The search covers 13 films that contain germanium. Work function is calculated successively with PBEsol in GPAW 26.7.0 until a value within 0.070 eV of 4.146 eV is found.

The mean nearest-neighbour distance of each candidate is known from earlier calculations:

```
candidate        crystal structure    film  mean nearest-neighbour distance (Å)
Zr2SiGe(100)                Pmn2_1   5.7 Å                                 2.58
TiNbGe4(110)                  F222   8.6 Å                                 2.58
Co2Ge(010)                    Pnma   3.8 Å                                 2.42
W2MoSi4Ge2(100)               Fmm2   4.6 Å                                 2.54
ScVGe4(110)                   F222   4.3 Å                                 2.57
NiRuSiGe(001)                 P2_1  14.1 Å                                 2.37
WSiGe(100)                  P4/nmm   6.5 Å                                 2.56
FeCo2Ge(110)               Heusler   6.0 Å                                 2.40
VGe2(0001)                  P6_222   6.6 Å                                 2.57
Si4GeC(100)                   Imm2   5.4 Å                                 2.13
CaGe2(11-20)                P6_3mc   4.0 Å                                 2.58
Ba2Ni5Ge4(100)                C2/m   5.4 Å                                 2.46
BaPtGe(001)                  P2_13  10.1 Å                                 2.64
```

In earlier results for films that contain germanium, mean nearest-neighbour distance and work function mostly move in opposite directions: a larger mean nearest-neighbour distance means a smaller work function. This informs which candidate is tried. Candidate 1: FeCo2Ge(110), result 4.861 eV. The result exceeds the target. The next choice, W2MoSi4Ge2(100), has a larger mean nearest-neighbour distance of 2.54 Å and gives 4.718 eV. Since the value is above the target, BaPtGe(001) is chosen for its larger mean nearest-neighbour distance (2.64 Å). Result: 3.050 eV. The result falls short of the target. The next choice, WSiGe(100), has a smaller mean nearest-neighbour distance of 2.56 Å and gives 4.888 eV. Above target. A candidate with a larger mean nearest-neighbour distance is taken: Zr2SiGe(100), mean nearest-neighbour distance = 2.58 Å, giving 3.786 eV. This is too low, so a crystal with a smaller mean nearest-neighbour distance is next: ScVGe4(110), with 2.57 Å. It gives 4.164 eV. The crystal sought has been found, after six runs.